The aim is to find, among 13 crystals of space group Immm that contain tin, one with a density of 9.998 g/cm³, within a tolerance of 0.200 g/cm³. The calculations use PBEsol in VASP and are done one candidate at a time. The following table lists the known mean atomic mass of each candidate.

\begin{tabular}{lr}
\hline
candidate & mean atomic mass (u) \\
\hline
MgSn2S3 & 60 \\
NiCuPd2Sn2 & 95 \\
CuAg2PtSn2 & 119 \\
NiCuAg2Sn2 & 96 \\
SiSnC2O8 & 25 \\
HfSiSn2O8 & 48 \\
VSn3O8 & 45 \\
Si3SnO8 & 28 \\
SnPb2TeSe2 & 136 \\
HfSi2SnO8 & 40 \\
Hg2SnS3 & 103 \\
Hf2SnO6 & 64 \\
NiCuAu2Sn2 & 126 \\
\hline
\end{tabular}

The choice is guided by what earlier results show for crystals of space group Immm that contain tin: where the mean atomic mass is higher, the density is mostly higher as well. Starting with NiCuAu2Sn2, we obtain 12.070 g/cm³. The value is too high, which points to a lower mean atomic mass. The next choice, NiCuPd2Sn2 at 95 u, yields 9.887 g/cm³. So this is the crystal that was looked for, and no further candidates need to be checked.